For ZnHgSeS (R3m), the pressure yielding a mean nearest-neighbour distance of 2.4214 Å to within 0.0020 Å is sought. Stillinger-Weber calculations with LAMMPS are used for this purpose. The accessible settings were limited to 0, 1, 2 and 4 GPa, and no intermediate values were considered.

An initial run at 0 GPa yields 2.4647 Å. 2 GPa was tried next, because the value so far was too high and pressure usually brings the atoms closer together. It gave 2.4422 Å.

From a straight line through the two most recent results, the target is expected at about 3.8 GPa. At 4 GPa, the nearest available setting, 2.4214 Å is obtained. With this value, the target of 2.4214 Å is reached within the tolerance after three runs, and the search was stopped.

All runs described above are listed in the table below in the order in which they were performed.

```
pressure (GPa)  mean nearest-neighbour distance (Å)
0                                            2.4647
2                                            2.4422
4                                            2.4214
```